The aim here is a density of 4.301 g/cm³ for SrSnB2O6 (R-3), to within 0.007 g/cm³, by adjusting the biaxial strain in the (0001) plane. Each trial is a calculation with PBE in VASP. It helps to keep in mind that the calculations cover just 0, +1, +2 and +3 %, and nothing beyond these settings.

At 0 %, the starting point, the result is 4.357 g/cm³.

With the current result too high, physics offers a clear hint: stretching a crystal usually lowers its density. Following that hint, the search moves to +1 %, which gives 4.322 g/cm³.

If the result changed in a straight line, the target would lie at about +1.6 %. The run at +2 %, the nearest available setting, gives 4.287 g/cm³.

The target of 4.301 g/cm³ lies between the results for +1 % and +2 %, two neighbouring settings, but neither of them comes within the tolerance. The closer of the two is +2 %, with 4.287 g/cm³. A straight line drawn between the two results would reach the target at about +1.6 %.